# Searching crystals of space group Cm that contain sulfur for a crystal with a given band gap

We calculate the band gap of 9 crystals of space group Cm that contain sulfur one by one with mBJ in VASP until one reaches 2.0 eV within 0.1 eV. A relaxation with PBEsol provides the crystal structures for these calculations. Each candidate comes with a known mean atomic mass, listed below.

```
candidate   mean atomic mass (u)
MgPb3Se2S2                   108
CsK3S6                        44
MgHg3Se2S2                   106
MnZnS2                        46
Zn6Cd2SeS7                    58
MgCdS2                        50
CsK3Se2S4                     54
MgZn3Se2S2                    55
Cd2Sn2SeS3                    80
```

The choice follows a trend from earlier results for crystals of space group Cm that contain sulfur: where the mean atomic mass is higher, the band gap is mostly smaller.

1. Our first calculation, for Cd2Sn2SeS3, yields a band gap of 0.8 eV.
2. The last value lies below the target, so the next candidate needs a lower mean atomic mass. We choose MnZnS2 (46 u), which gives 2.0 eV.

This crystal is the one the search looks for, so it ends here.